The goal is a formation energy of -0.63 eV/atom, within 0.09 eV/atom, and the candidates are 10 crystals that contain lead. Calculations with r2SCAN+rVV10 in the unnamed code are done for one candidate at a time.

The table below lists the volume per atom of every candidate, taken from earlier calculations.

\begin{tabular}{lr}
\hline
candidate & volume per atom (Å³) \\
\hline
Pb4Bi2O (I4/mmm) & 28.9 \\
HfSnPb2O6 (P4/mmm) & 13.7 \\
TaInPb2O6 (P4/mmm) & 13.7 \\
SrNb2PbO6 (Fm-3m) & 13.2 \\
SiPbP2 (R3m) & 26.1 \\
PbBiAsI2 (P-6m2) & 44.8 \\
ScPbSbBr2 (P-6m2) & 43.6 \\
PbHCl2 (P2\_1/c) & 25.7 \\
CaPb3I8 (P-3m1) & 41.9 \\
Sr3PbO4 (I4mm) & 16.9 \\
\hline
\end{tabular}

The selection is guided by a trend seen in earlier results for crystals that contain lead: a larger volume per atom mostly comes with a higher formation energy.

1. A first calculation for SrNb2PbO6 gives a formation energy of -2.69 eV/atom.
2. That is too low. A candidate with a larger volume per atom is needed, so CaPb3I8 (41.9 Å³) comes next and gives -1.29 eV/atom.
3. Since the value is too low, the next choice is PbBiAsI2, with a larger volume per atom of 44.8 Å³. The result is -0.24 eV/atom.
4. A linear estimate puts the target at a volume per atom of about 43.7 Å³. Of the remaining crystals, ScPbSbBr2 comes closest with 43.6 Å³, and its calculation gives -0.58 eV/atom.

The result lies within the tolerance, which makes this the crystal the search set out to find.